At which biaxial strain in the (001) plane does the volume per atom of Al4CoNiPt2 (Amm2) reach 13.193 Å³? We allow a tolerance of 0.030 Å³ and find the answer with PBEsol calculations in the unnamed plane-wave code. Before we look for an answer, keep in mind that calculations can only be run at a fixed set of settings, namely 0, +1.5, +3 and +4.5 %.

As a starting point we choose 0 %, and the calculation gives 13.021 Å³.
The value so far is too low. We know that stretching a crystal usually gives it more volume, so the next setting should lie on the side this points to. We try +3 %, which gives 13.407 Å³.
The last two runs define a straight line, and that line reaches the target near +1.3 %. The closest setting on offer is +1.5 %. It gives 13.192 Å³.
Because this is within the tolerance, the search is finished after three runs.